Finding the biaxial strain in its plane that gives SiGe2P3 (single layer) its target minimum direct gap

We want the biaxial strain in its plane at which the minimum direct gap of SiGe2P3 (single layer) comes to 2.41 eV, give or take 0.02 eV, and we are finding it with HSE06@PBE in GPAW. All geometries come from an earlier relaxation with PBE. Runs are only possible at 0, +1.5, +3 and +4.5 %.

We started at 0 % and got 2.46 eV.

A value that is too high from the very end of the range narrows things down to one side. Our next run therefore used +1.5 %, and it returned 2.35 eV. Settings 0 % and +1.5 % are neighbours, and the target of 2.41 eV lies between their results, but neither result is within the tolerance. The closest is 0 %, with 2.46 eV. A straight line between the two results reaches 2.41 eV at about +0.7 %.